Screening crystals of four elements by volume per atom

Task: among 15 crystals of four elements, find one with a volume per atom of 13.05 Å³ to within 0.90 Å³. Candidates are calculated one after another with PBE+D2 in Quantum ESPRESSO. Known mean atomic mass values for the candidates:

| candidate | structure | mean atomic mass (u) |
|---|---|---|
| KSr2AsBr2 | P-6m2 | 74.8 |
| KSr2AsCl2 | P-6m2 | 60.0 |
| KSr2AsI2 | P-6m2 | 90.5 |
| Mg2ZnCdSe4 | P4mm | 67.8 |
| GaIn2Sb2As | Imm2 | 103.0 |
| Al4TeSe2S | P3m1 | 53.2 |
| Mg2ZnCdS4 | P4mm | 44.3 |
| Mg2ZnCdO4 | P4mm | 36.3 |
| YSc2AlN4 | Pmmm | 32.7 |
| Sr2InPO6 | Fm-3m | 41.7 |
| Y2ScInN4 | I-4m2 | 49.2 |
| Sr2VInO6 | Fm-3m | 43.7 |
| ScAl2InN4 | I-4m2 | 33.7 |
| ZrCdSeC | P3m1 | 73.7 |
| YScAl2N4 | Pmmm | 30.5 |

In earlier results for crystals of four elements, those with a higher mean atomic mass mostly showed a larger volume per atom. So we lean on the mean atomic mass when choosing.

1. The first run is Al4TeSe2S, giving 25.17 Å³.
2. Since the value exceeds the target, the next candidate is YScAl2N4, whose mean atomic mass is lower at 30.5 u. Its result is 11.13 Å³.
3. From a straight line through the last two results, we'd want a mean atomic mass near 33.6 u. ScAl2InN4 comes nearest (33.7 u) and gives 10.40 Å³.
4. The result for ScAl2InN4 goes against the guide, so there is more at play than mean atomic mass. We keep going. As the result lies below the target, Sr2InPO6 is chosen next for its higher mean atomic mass of 41.7 u. It yields 11.66 Å³.
5. The linear estimate points to a mean atomic mass of about 50.5 u. Closest among the rest is Y2ScInN4, with 49.2 u. Result: 13.40 Å³.

So this crystal is the one the search was after. Done after five runs.